We searched for the share of Co replaced by Pd that brings the mean nearest-neighbour distance of Co (hcp) to 2.52 Å within 0.01 Å, calculating each setting with r2SCAN in VASP 6.6.1. The available runs are restricted to 0, 37.5, 50, 75 and 100 %, and intermediate settings were not computed.

The search began at 50 %, where the value is 2.59 Å. This is too high, and since one run does not show which way to go, we made a second run at 0 %, which gives 2.46 Å. From a straight line through the two latest points, the target should lie at about 23 %. The closest setting, 37.5 %, gives 2.52 Å. The target, 2.52 Å, is thus reached within the tolerance after three runs, and the search ends.

For reference, the runs just described are summarised below in the order in which they were performed.

| share replaced (%) | mean nearest-neighbour distance (Å) |
|---|---|
| 50 | 2.59 |
| 0 | 2.46 |
| 37.5 | 2.52 |